At what pressure does KF (rock salt) reach a mean nearest-neighbour distance of 2.6001 Å, within 0.0080 Å? I addressed this with a series of PBEsol calculations in Quantum ESPRESSO. Calculations can be carried out only at the following settings: 0, 2.5, 5, 7.5 and 10 GPa.

The first run, at 0 GPa, gave 2.6535 Å.

Given that pressure usually brings the atoms closer together, and that the value so far was too high, the appropriate next setting was 5 GPa. At this setting I found 2.5538 Å.

From a linear estimate through the last two points, the target should lie at roughly 2.7 GPa. I chose 2.5 GPa as the nearest available setting, which gave 2.5961 Å.

With this value inside the tolerance, I stopped the search after three runs in total.